A formation energy of -0.74 eV/atom, within 0.04 eV/atom, is to be found among 9 crystals that contain gallium. Calculations with PBEsol in ABINIT are carried out for one candidate at a time.

The mean nearest-neighbour distance of each candidate is known from earlier calculations and is listed in the table below.

<table>
<tr><th>candidate</th><th>mean nearest-neighbour distance (Å)</th></tr>
<tr><td>Nb2GaC (P6_3/mmc)</td><td>2.3302</td></tr>
<tr><td>Sc2GaInN4 (P3m1)</td><td>2.0433</td></tr>
<tr><td>Ga2InAs3 (P3m1)</td><td>2.4783</td></tr>
<tr><td>GaAlAs2 (I-42d)</td><td>2.4542</td></tr>
<tr><td>GaIn2Sb2P (P3m1)</td><td>2.6087</td></tr>
<tr><td>Al3Ga2InAs3P3 (Cm)</td><td>2.4009</td></tr>
<tr><td>ScAl3Ga4P8 (Fmm2)</td><td>2.3777</td></tr>
<tr><td>GaInCu2O4 (P2/m)</td><td>1.8878</td></tr>
<tr><td>GaInO3 (C2/m)</td><td>1.9023</td></tr>
</table>

The selection makes use of the observation, from earlier results for crystals that contain gallium, that a larger mean nearest-neighbour distance is mostly accompanied by a higher formation energy.

The search begins with GaInCu2O4, and its formation energy is found to be -1.23 eV/atom. A crystal with a larger mean nearest-neighbour distance is needed because the last value is too low. The choice falls on Sc2GaInN4 (mean nearest-neighbour distance 2.0433 Å), which gives -1.01 eV/atom. This result is too low, so a crystal with a larger mean nearest-neighbour distance is taken next: Nb2GaC, with a mean nearest-neighbour distance of 2.3302 Å. It gives -0.62 eV/atom. For a target of -0.74 eV/atom, the results and the rule of the search point to a mean nearest-neighbour distance between 2.0433 Å and 2.3302 Å. None of the candidates not yet computed has a mean nearest-neighbour distance in this range, and the search was therefore concluded after three runs. The closest result was that of Nb2GaC, at -0.62 eV/atom.